At which biaxial strain in the (001) plane does the volume per atom of Al6CuPt2 (I4/mmm) equal 17.10 Å³, within 0.01 Å³? The question is answered by EAM calculations in LAMMPS. Results may be obtained at -0.75, 0, +0.75 and +1.5 %, but not at intermediate or other settings.

A first calculation at 0 % gives a value of 16.94 Å³. At this stage the result was too low. It is known that stretching a crystal usually gives it more volume. Accordingly, the search moved to +1.5 %, where the calculated value was 17.10 Å³. This satisfies the tolerance. In total the search comprised two runs.